We have 12 crystals that contain calcium, and we want to find one with a density of 5.0 g/cm³, within 0.1 g/cm³. The density is calculated with PBE+D3 in Quantum ESPRESSO, one candidate at a time.

We already know the mean atomic mass of every candidate. It is shown in the table below.

```
candidate  structure  mean atomic mass (u)
Ca2SiCO6         R32                    22
CaSiO3          R-3c                    23
CaCuO2        P4/mmm                    34
CaLa          P4/nmm                    89
Ca3BiN         Pm-3m                    69
CaCd2Sb2       P-3m1                   102
Ca3PCl3        Pm-3m                    37
RbCaInP2       P-4m2                    60
CaTe       rock salt                    84
CaCd2P2        P-3m1                    65
CaCd2As2       P-3m1                    83
CaSe       rock salt                    60
```

Earlier results for crystals that contain calcium show that those with a higher mean atomic mass mostly have a higher density as well. We can use this to guide our choice among the candidates.

We begin the search with CaSiO3. The result is 2.8 g/cm³.

Too low. So the next pick has a higher mean atomic mass. Ca3BiN, with 69 u, gives 5.0 g/cm³.

This matches the target of 5.0 g/cm³, so this crystal is the one we were looking for. The search took two runs.